To find out at which share of Ga replaced by In the mean nearest-neighbour distance of Ga2TeS2 (I4_1md) equals 2.3734 Å to within 0.0090 Å, a series of PBEsol calculations was run in the unnamed plane-wave code. Only the settings 0, 25, 50, 75 and 100 % were available for the runs.

A first run was made at 50 % and gave 2.3933 Å. This is too high, and one run alone does not show which way to go, so a second run was made at 75 %, which gives 2.4451 Å. The previous step went the wrong way, and so the next run at 25 %, on the other side, gives 2.3699 Å. This is close enough to the target of 2.3734 Å, so the search ended after three runs. From interpolation between the runs, the setting that gives exactly 2.3734 Å is about 28.7 %.